A wanted Young's modulus and where to find it among crystals that contain tungsten

In this example we search 14 crystals that contain tungsten for a Young's modulus of 83 GPa, allowing 1 GPa, and we calculate the Young's modulus of one candidate at a time with MACE-MPA-0+D3(BJ) in MACE 0.3.16. Each candidate's formation energy is already available from earlier calculations, and the table below sets these values out.

```
candidate     structure  formation energy (eV/atom)
WSeS             P6_3mc                      -0.757
WMoTe4            P-6m2                      -0.180
W3Se2S4              Cm                      -0.820
W3SeS5               Cm                      -0.888
W2TeSe3            C2/m                      -0.461
W3MoTe2Se2S4         Pm                      -0.637
W2MoSi6            C222                      -0.494
WMoTeS3          Pmn2_1                      -0.728
WMo3S8             Imm2                      -0.982
W4Te3Se5             Cm                      -0.400
W2Mo2SeS7            Pm                      -0.928
W2MoSeS5             Cm                      -0.903
W2Mo2SeS7            Cm                      -0.928
WS2                 R3m                      -0.957
```

Our choice is guided by earlier results for crystals that contain tungsten, in which a higher formation energy mostly went along with a lower Young's modulus. We start with W2Mo2SeS7 (Cm), whose Young's modulus comes out as 113 GPa. This is too high, so a crystal with a higher formation energy is chosen next: W3SeS5, with a formation energy of -0.888 eV/atom. It gives 110 GPa. Since the result is too high, WSeS (P6_3mc) comes next. Its formation energy of -0.757 eV/atom is higher. The calculation gives 103 GPa. If we draw a straight line through the last two results, the target falls at a formation energy of roughly -0.383 eV/atom. The closest remaining candidate is W4Te3Se5, at -0.400 eV/atom, which yields 91 GPa. As the last result is too high, we pick WMoTe4, whose formation energy of -0.180 eV/atom is higher, and find 71 GPa. At this point the search can go no further. The rule we have followed, together with what the calculations have shown, puts the formation energy of the wanted crystal somewhere between -0.400 eV/atom and -0.180 eV/atom, yet none of the remaining candidates lies there. Of everything computed in the five runs, the value for W4Te3Se5 came closest, at 91 GPa.